Target effective hole mass within a set of crystals that contain scandium

Among 10 crystals that contain scandium, one is sought whose effective hole mass equals 0.4 mₑ to within 0.1 mₑ. Calculations with PBEsol in Quantum ESPRESSO are made for a single candidate at a time.

The candidates and their minimum direct gap, as obtained in earlier calculations, are tabulated below.

\begin{tabular}{lr}
\hline
candidate & minimum direct gap (eV) \\
\hline
Sc2AlInN4 (P3m1) & 1.72 \\
Sc4InN5 (Immm) & 0.74 \\
LaScO3 (R3c) & 4.19 \\
NaScSe2O6 (Pnma) & 3.87 \\
LaScHf2O7 (C2) & 4.34 \\
Sc2SiSnO7 (Cm) & 4.09 \\
Sc2Ga3InN6 (P-3m1) & 1.69 \\
ScInN2 (P-4m2) & 1.93 \\
YScAl2N4 (Pm) & 2.66 \\
Y2ScBN4 (Cm) & 1.89 \\
\hline
\end{tabular}

Among crystals that contain scandium, a larger minimum direct gap has mostly gone with a larger effective hole mass in earlier results. This trend is used to choose which candidate to try. Starting with YScAl2N4 gives an effective hole mass of 1.7 mₑ. With the value above the target, a candidate with a smaller minimum direct gap is needed, and Sc4InN5 (0.74 eV) gives 0.5 mₑ. This is the crystal that was sought, and the search ends here.